The task is to find which of 12 crystals of space group P4/mmm has an elastic constant C13 of 31.46 GPa, within 3.00 GPa. The elastic constant C13 is calculated for one candidate at a time with PET-MAD-S 1.6 in UPET.

The table below lists the volume per atom of each candidate, taken from earlier calculations.

| candidate | volume per atom (Å³) |
|---|---|
| Mg3BN3 | 10.69 |
| ScAs2S4I | 27.47 |
| NaSc2AgTe2Se2 | 24.15 |
| Lu6ZnPbC2 | 20.91 |
| CsSrBrCl2 | 38.41 |
| TiNbB2 | 12.02 |
| HfNbN2 | 11.22 |
| CsTlF2 | 24.54 |
| Ba2HfNbO6 | 14.19 |
| NbAu3 | 17.79 |
| Tl2IBr | 35.41 |
| BaNa4S2Cl2 | 29.77 |

The selection relies on a trend seen in earlier results for crystals of space group P4/mmm: a larger volume per atom mostly accompanies a lower elastic constant C13.

1. Mg3BN3 is calculated first. Its elastic constant C13 is 42.03 GPa.
2. The result is too high. The next candidate therefore has a larger volume per atom: Ba2HfNbO6, at 14.19 Å³, which gives 87.71 GPa.
3. The result for Ba2HfNbO6 moved away from the target, contrary to the rule of thumb, so the volume per atom alone does not determine the outcome. The search continues. As the result lies above the target, BaNa4S2Cl2 is chosen next for its larger volume per atom of 29.77 Å³. It yields 15.17 GPa.
4. The last two results, taken on a straight line, reach the target at a volume per atom of approximately 26.27 Å³. The candidate closest to this value is ScAs2S4I (27.47 Å³), for which the result is 32.83 GPa.

This meets the target within the tolerance, and the crystal sought is thus identified.